## Selecting a crystal with a target surface energy from films with (10-10) faces

Among 13 films with (10-10) faces, the aim was to find one with a surface energy of 2.66 J/m² within 0.10 J/m². The surface energy was calculated for one candidate at a time with PET-OMat-S in UPET 0.3.1.

Previously calculated values of the mean nearest-neighbour distance for the candidates are summarised below.

```
candidate,crystal structure,film,mean nearest-neighbour distance (Å)
Al2CuIr(10-10),P6_3mc,10.8 Å,2.49
Au(10-10),hcp,15.1 Å,2.84
Cr2AlC(10-10),P6_3/mmc,12.2 Å,2.12
TiTa2C3(10-10),P-3m1,5.4 Å,2.03
Co2Rh(10-10),CdI2 type,9.0 Å,2.43
Pb4SeS3(10-10),R-3m,3.6 Å,2.69
BeO(10-10),wurtzite,7.0 Å,1.58
Os(10-10),hcp,14.2 Å,2.67
LaY(10-10),R-3m,7.4 Å,3.46
FeGe(10-10),P6/mmm,11.3 Å,2.43
CoAg(10-10),R-3m,5.5 Å,2.48
CoPdSn2(10-10),P-3m1,3.4 Å,2.56
NiRuSi(10-10),P-62m,5.8 Å,2.38
```

For films with (10-10) faces, previous results indicated that a larger mean nearest-neighbour distance was mostly accompanied by a lower surface energy. This trend was used to choose the next candidate.

For Al2CuIr(10-10), the first crystal calculated, the result was 1.96 J/m².

The value was below the target. A crystal with a smaller mean nearest-neighbour distance, Cr2AlC(10-10) at 2.12 Å, was calculated next and yielded 2.66 J/m².

This value agreed with the target of 2.66 J/m² within the tolerance, and the crystal was taken as the one sought.